This section determines, by PBEsol calculations in GPAW, the biaxial strain in the (110) plane that brings the volume per atom of ZrCuWO6 (P4_2nm) to 11.764 Å³ within 0.020 Å³. The set of permitted settings is restricted to -1, 0, +1 and +2 %.

The first run, at 0 %, gives 11.510 Å³. It is known that stretching a crystal usually gives it more volume. With the present value too low, the next run uses +2 % and gives 11.752 Å³. With this result the target of 11.764 Å³ is reached within the tolerance, and the search stops.